Finding the biaxial strain in the (001) plane that gives GaIn3P4 (Amm2) a chosen density

At what biaxial strain in the (001) plane does the density of GaIn3P4 (Amm2) reach 4.685 g/cm³, within 0.007 g/cm³? We answer this with calculations using PBEsol in VASP 6.6.1. Only the following settings are available for runs: -1.5, -0.75, 0, +0.75 and +1.5 %.

We begin at 0 % and obtain 4.650 g/cm³. Because stretching a crystal usually lowers its density, a result that is too low points toward -1.5 %. Running at -1.5 %, we obtain 4.718 g/cm³. The linear estimate from the last two runs is about -0.77 %. The nearest setting we can use is -0.75 %, and it yields 4.683 g/cm³. Since this is within the tolerance, the search is finished after three runs.

The runs discussed so far are summarised below, in the sequence in which they were performed.

```
strain (%)  density (g/cm³)
0                     4.650
-1.5                  4.718
-0.75                 4.683
```